## Search among sheets that contain iodine for a target electron affinity

The target was an electron affinity of 4.4 eV, within 0.1 eV, among 13 sheets that contain iodine. Calculations used r2SCAN+D3(BJ) in VASP, one candidate at a time.

For reference, the candidates' band gaps from earlier calculations were as follows.

| candidate | form | band gap (eV) |
|---|---|---|
| BiSbS2I2 | 2 layers | 1.940 |
| NbI2O | 3 layers | 1.111 |
| LaIO | single layer | 3.950 |
| Cd2I3Cl | 3 layers | 2.473 |
| SbAsI6 | single layer | 2.285 |
| YSbI6 | 2 layers | 2.915 |
| HgI2 | 2 layers | 1.838 |
| CdI2 | single layer | 2.904 |
| BiI3 | 2 layers | 2.830 |
| BiIO | single layer | 1.934 |
| MgZnI4 | 2 layers | 2.470 |
| Mg4I5Br3 | 2 layers | 4.342 |
| PbI2 | parallel, I over I | 2.838 |

Among sheets that contain iodine, a larger band gap had mostly gone with a smaller electron affinity in earlier results. The search used this as a guide, within sheets that contain iodine only. The search began with BiI3, which gave 3.9 eV. The result lay below the target. The next candidate, SbAsI6, had a smaller band gap (2.285 eV) and gave 3.9 eV. Too low. A smaller band gap was sought, and HgI2, at 1.838 eV, gave 4.5 eV. With this result inside the tolerance, the crystal was identified and no further candidates were examined. The search used three runs.